Exercise: at which strain along [001] under uniaxial stress does the volume per atom of SiGe (Pmma) reach 21.614 Å³, within 0.020 Å³? We answer this with calculations using PET-MAD-S 1.6 in UPET 0.3.1. A calculation is possible at 0, +1.2, +2.4 and +3.6 %, but at no other setting.

At 0 %, the first calculation gives 21.390 Å³.

The value so far is too low. We know that stretching a crystal usually gives it more volume. So the next setting is +2.4 %, on the side this points to. It gives 21.613 Å³.

The target of 21.614 Å³ is reached within the tolerance. The search ends after two runs.